# Finding the shear strain between [100] and [010] that gives Ni3PtSiGe3 (Pm) the wanted mean nearest-neighbour distance

Here's a search for the shear strain between [100] and [010] at which Ni3PtSiGe3 (Pm) has a mean nearest-neighbour distance of 2.362 Å (tolerance 0.001 Å). All runs are PBE, done in VASP. Keep in mind that runs are only possible at 0, +1.5, +3 and +4.5 %, so the answer has to be one of those settings.

The first run, at 0 %, gives 2.375 Å. That first value was too high, and because it came from the setting at the edge of the range, there's just one direction left to try. +1.5 % came next and gave 2.373 Å. That was a step in the right direction but too small. At +4.5 %, further on, the result is 2.363 Å. Good enough, as it's inside the tolerance, and the search ends there.